The task is to identify which of 15 crystals that contain selenium has an effective electron mass of 0.22 mₑ, within 0.02 mₑ. The effective electron mass is calculated with GLLB-SC in GPAW, one candidate at a time. The crystal structures used in these calculations had previously been relaxed with PBE. The band gap of each candidate is known from earlier calculations and is listed below.

| candidate | structure | band gap (eV) |
|---|---|---|
| Zn2Be2SeS3 | P3m1 | 3.368 |
| Cd2PbSe2S | Imm2 | 2.737 |
| Zn5Te3Se2 | Cm | 1.534 |
| MgZn2CdSe4 | P-42m | 2.379 |
| GaPSe4 | I-4 | 2.741 |
| Ga2Se3 | Cc | 2.007 |
| Zn2CdSe2S | Cm | 1.938 |
| Zn3Be2Te3SeS | Pm | 1.204 |
| Y4MgZnSe8 | F-43m | 1.843 |
| Pb2SeS | Imma | 1.031 |
| Zn6Te2Se3S | P3m1 | 0.846 |
| ZnCd2Se3 | I-4m2 | 1.423 |
| BaMgTeSe | R3m | 3.363 |
| NaLiSe | half-Heusler | 5.072 |
| Cs2TeSe2 | Cmc2_1 | 1.782 |

Since earlier results for crystals that contain selenium show a larger effective electron mass mostly where the band gap is larger, the candidates are chosen with this in view.

NaLiSe is calculated first. Its effective electron mass is 0.32 mₑ. This is too high, so a crystal with a smaller band gap is taken next. The choice is Zn2Be2SeS3, with a band gap of 3.368 eV, and it gives 0.27 mₑ. A linear estimate from the last two results places the target near a band gap of 1.664 eV. The nearest remaining candidate is Cs2TeSe2, with 1.782 eV, which yields 0.51 mₑ. The value obtained for Cs2TeSe2 runs counter to the rule of thumb and lies further from the target. Other influences besides the band gap are thus at work, and the search goes on. As the result exceeds the target, the next candidate should have a smaller band gap. Zn6Te2Se3S, at 0.846 eV, is chosen and yields 0.11 mₑ. Drawing a straight line through the two most recent results, one expects the target at a band gap of roughly 1.103 eV. Among those left, Pb2SeS (1.031 eV) is nearest, and its result is 0.21 mₑ. It is thus the crystal that was sought, and the search ends here.